Among 12 films that contain chlorine, is there one whose ionisation energy comes to 7.23 eV, within 0.07 eV? The ionisation energy of each candidate is worked out in turn, using HSE06 in VASP 6.6.1. Each structure had first been relaxed with PBEsol, a separate method from that used for the calculations themselves.

Previous calculations supply the band gap of all the candidates, gathered in the table below.

| candidate | crystal structure | film | band gap (eV) |
|---|---|---|---|
| CsCl(110) | rock salt | 9.8 Å | 5.42 |
| KCl(001) | rock salt | 12.5 Å | 6.24 |
| Na2AgCl3(001) | – | 8 Å, Na at the surface | 3.51 |
| Cd2PCl(11-20) | P3m1 | 6.5 Å | 1.98 |
| Sr2Cl3F(010) | – | 13 Å, F at the surface | 6.31 |
| CuAgCl2(001) | – | 11 Å, Cu at the surface | 2.38 |
| Li3ICl2(100) | I4/mmm | 7.8 Å | 4.21 |
| NaLiCl2(110) | P4/mmm | 10.7 Å | 6.59 |
| Ge4Cl(0001) | – | 13 Å, H-capped, Cl at the surface | 0.86 |
| Rb2CaH3Cl(001) | – | 15 Å, Cl at the surface | 4.77 |
| Zn2NCl(100) | Pna2_1 | 9.1 Å | 3.05 |
| Cd2AsCl(11-20) | R3m | 8.8 Å | 1.57 |

The choice is guided by what earlier results show for films that contain chlorine: those with a larger band gap mostly also have a higher ionisation energy. Beginning with Zn2NCl(100), we obtain an ionisation energy of 6.43 eV. To bring the value up, the next choice has a larger band gap: CsCl(110), at 5.42 eV, giving 6.46 eV. Too low, so we turn to a larger band gap, choosing NaLiCl2(110) (6.59 eV), which gives 7.72 eV. Joining the last two results with a straight line gives a band gap of about 6.14 eV for the target, and among the remaining crystals KCl(001) (6.24 eV) lies nearest. Its result is 7.22 eV. With that result, the search has found its crystal, after four runs.